**Setting the volume per atom of CdHgSeS (R3m) through the pressure**

At which pressure does the volume per atom of CdHgSeS (R3m) reach 25.76 Å³, within 0.09 Å³? Answered by PET-MAD-S 1.6 calculations in UPET 0.3.1. Choice of setting is restricted to 0, 1, 2 and 4 GPa.

At 0 GPa the result is 27.51 Å³.

The value is too high. Since pressure lowers the volume per atom, the next setting is 2 GPa, which gives 26.55 Å³.

A straight line through the last two results points to about 3.6 GPa. 4 GPa is the nearest setting and gives 25.75 Å³.

This lies within tolerance. No further runs are needed.